Which of these 11 crystals that contain zinc has a band gap of 1.2 eV, within 0.1 eV? We find out by calculating one candidate after another with WC in GPAW. Structure relaxation was done separately, with PBEsol. For each candidate we already have the mean atomic mass:

```
candidate          mean atomic mass (u)
MgHfZnSnO6 (R3)                    48.3
Zn5PbTe5Se (P3m1)                 104.3
ZnBe2N2 (P-3m1)                    22.3
MnZnTe2 (P-3m1)                    93.9
Zn4CdHgS6 (Pm)                     63.9
ZnCd2HgTe4 (Cm)                   125.1
ZnCd2S3 (C2)                       64.4
TiZn3 (Fm-3m)                      61.0
Ta6ZnBeGa2 (Amm2)                 130.0
Sc4ZnCdO8 (F-43m)                  34.7
ZnCdMo2O8 (P2)                     41.5
```

In earlier results for crystals that contain zinc, mean atomic mass and band gap mostly move in opposite directions: a higher mean atomic mass, a smaller band gap. That tells us where to look.

We start with Sc4ZnCdO8, which gives 3.0 eV. Too high. So next a crystal with a higher mean atomic mass: MnZnTe2, whose mean atomic mass is 93.9 u. It gives 0.0 eV. The last two results, on a straight line, point to a mean atomic mass of about 70.2 u. ZnCd2S3 is closest with 64.4 u and gives 1.2 eV. This crystal meets the condition, and the search ends here.